Here is how I found the pressure at which AlAuTeSe (Pmm2) has a mean nearest-neighbour distance of 2.6234 Å, to within 0.0020 Å. All runs were done with r2SCAN+D3(BJ) in VASP 6.6.1. I should add that I can only run the calculations at 0, 2, 4, 6 and 8 GPa and at nothing in between.

My starting point was 6 GPa, and the result there was 2.6040 Å.

The value so far was too low, and since pressure usually brings the atoms closer together, the next setting had to lie on the side that corrects this. I chose 4 GPa, which gave 2.6135 Å.

On a straight line through the previous two points the target falls at about 1.9 GPa. Taking the nearest setting, 2 GPa, gave 2.6236 Å.

Since this lies within the tolerance, the search was complete after three runs.